For WSiGe (I4mm), the volume per atom should reach 13.520 Å³, within 0.070 Å³. The task is to find the biaxial strain in the (001) plane at which this happens. Each run is a PBEsol calculation in GPAW 26.7.0. We were limited to runs at -3, -1.5, 0, +1.5 and +3 %.

I started at 0 %. This gives 14.167 Å³. So far the result is too high. Since stretching a crystal usually gives it more volume, the next setting should be −1.5 %. The run with −1.5 % gives 13.843 Å³.

The last two runs define a straight line. This line reaches the target at roughly −3.0 %. The run at the nearest setting, −3 %, gives 13.540 Å³. This result is within the tolerance of the target. The search ends here.